Finding the share of Zn replaced by Cu that gives ZnS (zinc blende) the wanted volume per atom

At which share of Zn replaced by Cu does the volume per atom of ZnS (zinc blende) reach 17.6 Å³, within 0.1 Å³? To answer this, we ran PBEsol calculations in GPAW 26.7.0. The available runs cover 0, 25, 50, 75 and 100 %, and nothing in between or beyond.

Starting at 50 %, we get 18.1 Å³. This is too high. A single run can't tell us which way to move, so the next run is at 100 %, giving 17.0 Å³. From the last two runs, a linear estimate gives roughly 73 %. The next run is at 75 %, the nearest available, and gives 17.6 Å³. That result is within the tolerance, which ends the search.